## Searching crystals of space group Imm2 that contain phosphorus for a given longitudinal speed of sound

The aim is to find, among 8 crystals of space group Imm2 that contain phosphorus, a crystal with a longitudinal speed of sound of 6.0 km/s within 0.1 km/s. Candidates are calculated one after another with PBEsol in VASP.

The table lists the volume per atom of each candidate, taken from earlier calculations.

```
candidate  volume per atom (Å³)
Ga3SbAsP                  23.59
In3SbAsP                  29.27
Ga2InAsP2                 22.54
Al3P2N                    16.45
AlGa4AsP4                 20.64
B3SbAsP                   14.22
Al5As2P3                  21.40
Al3SbAsP                  24.01
```

Within crystals of space group Imm2 that contain phosphorus, those with a larger volume per atom have mostly shown a lower longitudinal speed of sound in earlier results, and this guides the search.

For B3SbAsP, the first candidate, the calculated longitudinal speed of sound is 7.6 km/s. This is too high, so a crystal with a larger volume per atom is tried next: AlGa4AsP4, whose volume per atom is 20.64 Å³. It gives 6.0 km/s. That matches the target of 6.0 km/s, so this is the crystal that was sought.